One candidate at a time, HSE06@PBE calculations in GPAW give the band gap of 11 crystals that contain nitrogen until one reaches 5.77 eV, within 0.10 eV. Structures come from an earlier relaxation with LDA.

Each candidate comes with a known mean atomic mass, as follows:

| candidate | mean atomic mass (u) |
|---|---|
| Y2AlGa2InN6 (P1) | 45.3 |
| SiGeSnN4 (P2_1/m) | 39.4 |
| InAlN2 (R-3m) | 42.5 |
| Be2SiSnN4 (Aem2) | 27.6 |
| AlN (wurtzite) | 20.5 |
| HfSi2N4 (Pm) | 41.5 |
| Be2SiSnN4 (I-42m) | 27.6 |
| HfGeSn2N4 (Cm) | 68.1 |
| In3BN4 (P3m1) | 51.4 |
| Si4GePbN8 (R3m) | 36.0 |
| Si5PbN8 (Pm) | 32.8 |

Earlier results for crystals that contain nitrogen show that a higher mean atomic mass mostly goes with a smaller band gap. This guides the choice. First up: InAlN2. Result: 3.26 eV. Too low. A crystal with a lower mean atomic mass comes next: AlN, at 20.5 u. It gives 5.72 eV. The search ends here, after two runs. This crystal is the one sought.